The question is which of 11 crystals of space group Pnnm reaches a Young's modulus of 193 GPa within 20 GPa. Calculations with PBEsol in the unnamed plane-wave code address one candidate at a time.

The mean nearest-neighbour distance of each candidate is known from earlier calculations:

| candidate | mean nearest-neighbour distance (Å) |
|---|---|
| PtSi2 | 2.39 |
| Rh2B | 2.09 |
| CaBr2 | 2.87 |
| TiMoN2 | 2.13 |
| CaI2 | 3.09 |
| InSe | 2.64 |
| OsP2 | 2.27 |
| NbMoN2 | 2.18 |
| MgCl2 | 2.48 |
| MgNb2S4 | 2.47 |
| CaCl2 | 2.72 |

Earlier results for crystals of space group Pnnm show that those with a larger mean nearest-neighbour distance mostly have a lower Young's modulus. This guides the choice of candidates.

Starting with TiMoN2, the calculation gives 531 GPa. A candidate with a larger mean nearest-neighbour distance should bring the value down. The next one is CaCl2, whose mean nearest-neighbour distance is 2.72 Å, and it gives 31 GPa. From a straight line through the last two points, the target corresponds to a mean nearest-neighbour distance of about 2.53 Å. MgCl2, at 2.48 Å, comes nearest among those left and yields 55 GPa. That is too low. Next comes a crystal with a smaller mean nearest-neighbour distance: OsP2, at 2.27 Å. It gives 398 GPa. By a linear estimate from the last two results, the target lies at about 2.40 Å in mean nearest-neighbour distance. Next is PtSi2 (2.39 Å): 187 GPa. This is the crystal that was sought. The search ends.